### Finding the biaxial strain in the (001) plane that gives GaIn2As3 (Imm2) the wanted mean nearest-neighbour distance

The question here is at which biaxial strain in the (001) plane the mean nearest-neighbour distance of GaIn2As3 (Imm2) reaches 2.5668 Å, within 0.0010 Å. We answer it with SevenNet-l3i5 calculations in SevenNet 0.13.0. The available settings are -1, 0, +1 and +2 %, and no others can be run.

Starting at 0 %, we get 2.5585 Å. The value so far is too low. Since stretching a crystal usually moves its atoms apart, the next setting to try is +2 %, and it gives 2.5766 Å. The last two runs, joined by a straight line, point to about +0.9 %. So we take +1 %, the closest available setting, which gives 2.5674 Å. The target of 2.5668 Å is met within the tolerance, and the search ends here.